Out of 8 crystals that contain germanium, one with a minimum direct gap of 0.7 eV is wanted, within 0.1 eV. The minimum direct gap of each candidate is calculated separately, with revPBE in VASP. The crystal structures had been relaxed with PBE before these calculations were run.

The following table gives the mean atomic mass of every candidate. These values are known beforehand.

| candidate | mean atomic mass (u) |
|---|---|
| SiGe3O8 (P3m1) | 31.2 |
| Si2GeN4 (P2_1/m) | 26.4 |
| SiGeO4 (P2_1) | 27.5 |
| Si5Ge3 (P3m1) | 44.8 |
| Ge5Te4S (Cm) | 90.6 |
| GeSn2N4 (I-42d) | 52.3 |
| Sc2GeTe3Se (Imm2) | 89.2 |
| SiGe (Pmma) | 50.4 |

Earlier results for crystals that contain germanium show that those with a higher mean atomic mass mostly have a smaller minimum direct gap. This guides the choice of candidates.

A first calculation for SiGe3O8 gives a minimum direct gap of 2.9 eV. Since the value is too high, the next choice is GeSn2N4, with a higher mean atomic mass of 52.3 u. The result is 0.4 eV. A straight line through the last two results puts the target at a mean atomic mass of about 49.8 u. Of the candidates left, SiGe comes nearest, at 50.4 u, and it gives 0.7 eV. This crystal meets the requirement, and the search ends here.